**Screening of crystals that contain cadmium for a target value of effective hole mass**

A crystal with an effective hole mass of 1.367 mₑ, within a tolerance of 0.070 mₑ, is sought among 11 crystals that contain cadmium. Calculations are performed one crystal at a time, with PBE+rVV10L in VASP. Prior to these calculations, the structures had been relaxed using PBEsol. Earlier calculations provide the band gap for every candidate, as shown below.

```
candidate    structure  band gap (eV)
MgCd5Se3S3        P3m1          0.740
BeCd5Se3S3        P3m1          0.645
RbYCdAs2        Cmc2_1          0.812
Cd2WGeO6            R3          1.512
HfCd2GeO6           R3          2.158
BeCdSeS            R3m          1.113
ZnCd5Se3S3        P3m1          0.618
Cd2SiGeO6          R-3          1.859
MgZn3Cd4Te8      I-4m2          0.976
Mg3ZnCd4Te8      I-4m2          1.250
CdPbSeS            R3m          1.230
```

Earlier results for crystals that contain cadmium show that those with a larger band gap mostly have a larger effective hole mass. This is used to guide the choice of candidates.

A first calculation for MgCd5Se3S3 gave an effective hole mass of 0.314 mₑ. As the last result is too low, Cd2WGeO6, with a larger band gap (1.512 eV), was calculated next and gave 1.415 mₑ. With this result inside the tolerance, the search among the crystals was concluded after two runs.